We look for the biaxial strain in the (100) plane at which the mean nearest-neighbour distance of AlGaIn3Sb5 (Cm) equals 2.725 Å, allowing a tolerance of 0.003 Å. The answer comes from calculations with PET-OMat-S+D3(BJ) in UPET. For this question, results exist at -3, -1.5, 0, +1.5 and +3 % only.

Run one is made at 0 %. It gives 2.711 Å.

Because stretching a crystal usually moves its atoms apart, a result that is too low tells us which side to search on. The next run uses +3 % and gives 2.741 Å.

The last two results, joined by a straight line, reach the target at about +1.4 %. Taking the nearest available setting, +1.5 %, gives 2.726 Å.

This is within the tolerance, so the search ends here.

The following table gathers the runs from the text above, kept in the order in which they were done.

<table>
<tr><th>strain (%)</th><th>mean nearest-neighbour distance (Å)</th></tr>
<tr><td>0</td><td>2.711</td></tr>
<tr><td>3</td><td>2.741</td></tr>
<tr><td>1.5</td><td>2.726</td></tr>
</table>